# Which biaxial strain in the (111) plane gives BAs (zinc blende) the wanted volume per atom

At which biaxial strain in the (111) plane does the volume per atom of BAs (zinc blende) come to 14.02 Å³, within 0.06 Å³? This was answered with r2SCAN calculations in VASP 6.6.1. Runs were possible only at -2.4, -1.2, 0, +1.2 and +2.4 %.

At 0 %, the first run gave 13.71 Å³. The value so far was too low. Since stretching a crystal usually gives it more volume, the next run used +2.4 %, which gave 14.30 Å³. From a straight line through the last two points, the target lay at about +1.3 %. A run at the nearest available setting, +1.2 %, returned 14.00 Å³. As this lay within the tolerance, the search stopped here, having used three runs.

The table below records every run from this study in the order it was carried out.

\begin{tabular}{lr}
\hline
strain (\%) & volume per atom (Å³) \\
\hline
0 & 13.71 \\
2.4 & 14.30 \\
1.2 & 14.00 \\
\hline
\end{tabular}